A crystal with an ionisation energy of 7.458 eV, to within 0.100 eV, is to be found among 13 films with (100) faces. Each candidate is calculated in turn with PBEsol in GPAW.

Values of the band gap from earlier calculations are given below for all candidates.

```
candidate      crystal structure                     film  band gap (eV)
WO3(100)                  P4/ncc                    7.9 Å           1.64
Hf2SeO3(100)                   –  10 Å, Se at the surface           0.73
Si5Ge2C3(100)                 C2                   11.4 Å           0.29
ZnSiN2(100)               Pna2_1                   10.5 Å           2.08
CeFeSi(100)               P4/nmm                    4.0 Å           0.16
HfSiO4(100)              P-42_1m                    9.0 Å           4.36
GeSnO4(100)                 Cmmm                    6.5 Å           1.17
MgGeN2(100)               Pna2_1                    5.5 Å           1.57
AlBN2(100)                Pmn2_1                    7.1 Å           2.94
Si2GeC(100)               Pmn2_1                    6.6 Å           0.52
Te5Se(100)                    C2                   17.6 Å           0.40
SnO2(100)                 rutile                    7.2 Å           1.68
GaInTe5(100)                 I-4                    7.9 Å           1.18
```

Earlier results for films with (100) faces show that those with a larger band gap mostly have a higher ionisation energy. This was used to guide the choice of candidates.

For the first candidate, ZnSiN2(100), a value of 5.619 eV is found. Since the value is too low, a candidate with a larger band gap is chosen. AlBN2(100) (2.94 eV) gives 5.317 eV. For AlBN2(100), the value moves away from the target, which shows that the band gap is not the only factor. The search is continued nonetheless. With the result too low, HfSiO4(100) is taken next, as its band gap of 4.36 eV is larger. It gives 7.486 eV. The target 7.458 eV is thereby met, so this crystal was taken as the one looked for.